### Search among films with (11-20) faces for a given surface energy

Task: find which of 11 films with (11-20) faces has a surface energy of 0.61 J/m², within 0.07 J/m². The surface energy is calculated for one candidate at a time with PET-OMat-S in UPET 0.3.1.

From earlier calculations, the candidates have the following values of mean nearest-neighbour distance:

| candidate | crystal structure | film | mean nearest-neighbour distance (Å) |
|---|---|---|---|
| AlAuTe2(11-20) | P3m1 | 6.6 Å | 2.6558 |
| Al4CdPt(11-20) | R-3m | 4.3 Å | 2.5531 |
| MgZnTe2(11-20) | R3m | 4.4 Å | 2.6396 |
| BaMg2As2(11-20) | P-3m1 | 8.9 Å | 2.7689 |
| ZnCo(11-20) | WC type | 5.1 Å | 2.3904 |
| Nb2C(11-20) | CdI2 type | 4.7 Å | 2.1070 |
| HgSnN2(11-20) | P3m1 | 5.3 Å | 2.0646 |
| MgZnO2(11-20) | R-3m | 4.6 Å | 2.0379 |
| VP(11-20) | NiAs type | 11.0 Å | 2.3441 |
| Mg4SiGe(11-20) | R-3m | 9.0 Å | 2.7109 |
| Ga2BiAs(11-20) | R3m | 4.2 Å | 2.5250 |

In earlier results on films with (11-20) faces, mean nearest-neighbour distances and surface energies mostly move in opposite directions, a larger mean nearest-neighbour distance going with a lower surface energy. The search relies on this.

The search starts with Mg4SiGe(11-20), whose surface energy comes out as 0.74 J/m². Since the value is too high, the next candidate is BaMg2As2(11-20), whose mean nearest-neighbour distance is larger (2.7689 Å). Result: 0.61 J/m². This is the crystal being looked for. The search ends after two runs.